At what pressure does the lattice parameter a of La2ScAlO6 (P4/mmm) reach 3.937 Å, to within 0.006 Å? This is answered with a series of PBE calculations in VASP 6.6.1. Only the settings 0, 5, 10 and 20 GPa are available for runs in this workflow.

We start at 0 GPa, which gives 3.974 Å. Because pressure usually shortens the lattice parameters and the current value is too high, the workflow selects 5 GPa as the next setting. It returns 3.937 Å. As this falls within the tolerance, the search is complete after two runs.